At which strain along [010] under uniaxial stress does the density of BaSrHfSnO6 (Pmmm) reach 7.39 g/cm³, within 0.01 g/cm³? Calculations with r2SCAN in the unnamed plane-wave code answer this. Only the values -1.6, -0.8, 0, +0.8 and +1.6 % can be sampled in the calculations.

At 0 %, the first run gives 7.33 g/cm³.
The last value was too low. It is known that stretching a crystal usually lowers its density. This points to −0.8 % as the next setting. The run gave 7.36 g/cm³.
The last two runs, joined by a straight line, point to about −1.60 %. At −1.6 %, the nearest available setting, the result is 7.39 g/cm³.
With 7.39 g/cm³ at −1.6 %, the target of 7.39 g/cm³ is met. In total, three runs were made.